Which of 12 crystals that contain fluorine has a band gap of 7.02 eV within 0.20 eV? To answer this, candidates were calculated one after another using G0W0@PBE as implemented in VASP 6.6.1. The structures employed here were taken from earlier relaxations performed with PBEsol.

The candidates and their known mean atomic mass are as follows.

| candidate | mean atomic mass (u) |
|---|---|
| Cs2LiGaH4F2 (C2/m) | 38.45 |
| CaClF (P4/nmm) | 31.51 |
| ZnF2 (rutile) | 34.46 |
| Li2ZrF6 (P-31m) | 24.34 |
| RbCdF3 (cubic perovskite) | 50.97 |
| RbLiMgF4 (P4/mmm) | 27.53 |
| Cs2TiF6 (P-3m1) | 47.52 |
| MgF2 (fluorite) | 20.77 |
| Cs4IClF2 (P4/m) | 91.50 |
| BeF2 (P6_222) | 15.67 |
| BiF3 (ReO3 type) | 66.49 |
| Cs2SnF6 (Fm-3m) | 55.39 |

Previous results for crystals that contain fluorine show a general tendency for the band gap to be smaller when the mean atomic mass is higher, and candidates were chosen with this in mind.

The calculation for RbCdF3, the first candidate, gives 6.06 eV.

This is too low, so a crystal with a lower mean atomic mass was chosen next: Cs2LiGaH4F2, with a mean atomic mass of 38.45 u. It gives 4.80 eV.

That Cs2LiGaH4F2 lies further from the target than expected shows that the mean atomic mass is not all that matters. As the result falls short of the target, we turned to BeF2, whose mean atomic mass is lower (15.67 u). The calculated value is 12.70 eV.

Joining the last two points by a straight line suggests a mean atomic mass of roughly 32.05 u. We therefore calculated CaClF (31.51 u), the closest of those left, obtaining 8.97 eV.

A straight line through the last two results puts the target at a mean atomic mass of about 39.79 u. Of the remaining candidates, ZnF2 comes closest (34.46 u), and it gives 7.07 eV.

This crystal meets the requirement, and no further candidates were examined.